Matching a wanted lattice parameter a within a set of crystals with the zinc-blende structure that contain antimony

The task is to find a crystal with a lattice parameter a of 6.25 Å, within 0.05 Å. There are 13 crystals with the zinc-blende structure that contain antimony to choose from. We calculate them one by one with PBE in VASP 6.6.1. The table gives the known mean atomic mass of each candidate.

| candidate | mean atomic mass (u) |
|---|---|
| NaSb | 72.38 |
| GeSb | 97.19 |
| SnSb | 120.23 |
| PdSb | 114.09 |
| GaSb | 95.74 |
| BSb | 66.28 |
| BiSb | 165.37 |
| InSb | 118.29 |
| AlSb | 74.37 |
| CrSb | 86.88 |
| NiSb | 90.23 |
| CdSb | 117.09 |
| TmSb | 145.34 |

For crystals with the zinc-blende structure that contain antimony, earlier results link mean atomic mass and lattice parameter a. Where the mean atomic mass is higher, the lattice parameter a is mostly larger too. This helps us pick candidates.

First we calculate BiSb. Its lattice parameter a is 7.14 Å. Too high. We need a lower mean atomic mass, so we take InSb (118.29 u). It gives 6.63 Å. A linear estimate through the two most recent results gives a mean atomic mass of about 83.21 u. Of the candidates still available, CrSb lies nearest at 86.88 u, and its result is 6.13 Å. The straight line through the last two results reaches the target at a mean atomic mass of about 94.42 u, and GaSb (95.74 u) is closest among those left. It gives 6.22 Å. The result is close enough to 6.25 Å, and the search stops here.